We want to find the pressure at which Zr2Si3Sn2C3 (P3m1) has a mean nearest-neighbour distance of 2.113 Å, to within 0.001 Å, using r2SCAN calculations in VASP 6.6.1. Calculations are available only at the following settings: 0, 2, 4 and 6 GPa.

A first calculation at 0 GPa yields 2.139 Å. The value so far is too high. Since pressure usually brings the atoms closer together, the next setting to try is 4 GPa, which gives 2.121 Å. Drawing a straight line through the two most recent results, the target lies at roughly 5.8 GPa. At the nearest setting, 6 GPa, the result is 2.113 Å. This is close enough to 2.113 Å to end the search, which took three runs in total.